The volume per atom is to be calculated, candidate by candidate, for 13 crystals that contain tellurium until one matches 26.665 Å³ within 0.500 Å³. All runs use PET-OMat-S in UPET 0.3.1.

The following table gives the known mean atomic mass of every candidate.

| candidate | mean atomic mass (u) |
|---|---|
| Sr4TeSe3 (Pm-3m) | 89.4 |
| CdSn2Te2Se (P3m1) | 114.0 |
| MgSnTeSe (R3m) | 87.4 |
| Sn2Sb2Te4Se (Cm) | 118.9 |
| Pb7Te3Se3S (Cm) | 150.2 |
| Be4TeSe3 (P-43m) | 50.1 |
| In6TeSe2S12 (I4/m) | 64.7 |
| Mg4TeS3 (P3m1) | 40.1 |
| Ru2Sb2TeS (P2_1) | 100.9 |
| Cd2TeS (P4/mmm) | 96.1 |
| Cd4TeSe3 (Pmm2) | 101.8 |
| MnSn3Te4 (Pm-3m) | 115.2 |
| Te5Se3 (I4/mmm) | 109.4 |

Prior data on crystals that contain tellurium link a higher mean atomic mass with a larger volume per atom in most cases. This relation directs the search.

The search begins with Cd4TeSe3. Its calculated volume per atom is 31.420 Å³. The value is too high. Next comes In6TeSe2S12, with a lower mean atomic mass of 64.7 u, giving 26.831 Å³. This is the crystal sought, and the search ends after two runs.